# Searching crystals that contain bismuth for a crystal of given maximum zone-centre phonon frequency without LO shift

The task is to find which of 9 crystals that contain bismuth reaches a maximum zone-centre phonon frequency without LO shift of 153.83 cm⁻¹ ±3.00 cm⁻¹. Candidates are run one by one with rVV10 in the unnamed plane-wave code.

Each candidate's mean nearest-neighbour distance, from earlier calculations:

| candidate | mean nearest-neighbour distance (Å) |
|---|---|
| GeBi2Sb2S7 (P3m1) | 2.76 |
| Bi5SbTe7Se2 (P3m1) | 3.11 |
| GeBi2Sb2Se7 (P3m1) | 2.90 |
| GeBi2Sb2Te7 (P3m1) | 3.09 |
| SnBiBr (P3m1) | 3.18 |
| GeBi2Te2S2 (R3m) | 2.89 |
| In2GeBi2Te7 (P-3m1) | 3.06 |
| GeBiSb3Se7 (P3m1) | 2.88 |
| Bi2Te2S (R-3m) | 3.07 |

Earlier results for crystals that contain bismuth show that a larger mean nearest-neighbour distance mostly goes with a lower maximum zone-centre phonon frequency without LO shift, which guides the choice here.

GeBi2Te2S2 goes first and gives a maximum zone-centre phonon frequency without LO shift of 220.97 cm⁻¹. Since the value is too high, the next candidate is GeBi2Sb2Te7, whose mean nearest-neighbour distance is larger (3.09 Å). Result: 153.55 cm⁻¹. This crystal fits, so the search stops.